# Finding the biaxial strain in the (100) plane that gives ZrHfTi2Si2Ge2 (Pm) the wanted mean nearest-neighbour distance

For ZrHfTi2Si2Ge2 (Pm), the mean nearest-neighbour distance should come to 2.543 Å, within 0.003 Å, and the task is to find the biaxial strain in the (100) plane that does this. Calculations are made with r2SCAN in GPAW. For reference, the settings that can be run are -3, -2, -1 and 0 %. Values in between cannot be computed directly.

I start at 0 %, which gives 2.578 Å. So far the result is too high. It is known that stretching a crystal usually moves its atoms apart. That points to -2 % as the next setting, and it gives 2.544 Å. That is close enough to the target of 2.543 Å, and the search stops after two runs.